### The pressure at which ZrPdF6 (R-3) reaches a chosen lattice parameter a

We look for the pressure that brings the lattice parameter a of ZrPdF6 (R-3) to 4.953 Å, allowing a deviation of 0.020 Å. The runs are PET-MAD-S 1.6 calculations carried out in UPET 0.3.1. Calculations are available only at 0, 1.5, 3, 4.5 and 6 GPa, so the answer has to be chosen from among these settings.

At 0 GPa, the first run gives a value of 5.260 Å. We know that pressure usually shortens the lattice parameters. With the value so far too high, this tells us to continue with 1.5 GPa, and that run yields 5.127 Å. On a straight line through the last two points, the target lies at about 3.5 GPa. The closest setting we can use is 3 GPa, and there the result is 5.047 Å. Drawing a straight line through the last two results, we expect the target near 4.8 GPa. We therefore run at 4.5 GPa, the closest available setting, and obtain 4.992 Å. The linear estimate from the last two runs is about 5.6 GPa, so the next run is at the nearest available setting, 6 GPa. It gives 4.952 Å. Since this lies within the tolerance of the target value, we stop here, having made five runs in total.